We search 13 crystals that contain sulfur for an effective hole mass of 0.32 mₑ, within 0.02 mₑ, calculating one candidate after another with GLLB-SC in GPAW. We used structures already relaxed with r2SCAN and did not relax them again.

The table shows the band gap of every candidate, taken from earlier calculations.

| candidate | structure | band gap (eV) |
|---|---|---|
| Zn2SeS | R3m | 2.6 |
| BeS | P4_2/mnm | 5.3 |
| Zn3Se2S | Cmc2_1 | 2.8 |
| Ga2TeSeS | Cc | 3.1 |
| Cd4TeSe2S | Cm | 1.0 |
| MgCd5S6 | Cm | 2.8 |
| Sn4Se3S5 | R3m | 1.5 |
| HgPb5S6 | P-6m2 | 0.6 |
| TlBiS2 | R-3m | 1.3 |
| Mg5CdSe4S2 | Cm | 4.6 |
| Zn2CdHg2PbS6 | P1 | 1.5 |
| Mg2CdSe2S | Cmc2_1 | 4.0 |
| MgHgS2 | R3m | 1.8 |

In earlier results for crystals that contain sulfur, the effective hole mass was mostly larger where the band gap was larger. This tells us which candidate to try next. Starting with Zn2CdHg2PbS6, we get 0.65 mₑ. Above the target, so a smaller band gap is next: HgPb5S6 with 0.6 eV. Result: 0.31 mₑ. With 0.31 mₑ, HgPb5S6 is within range of 0.32 mₑ. That took two runs.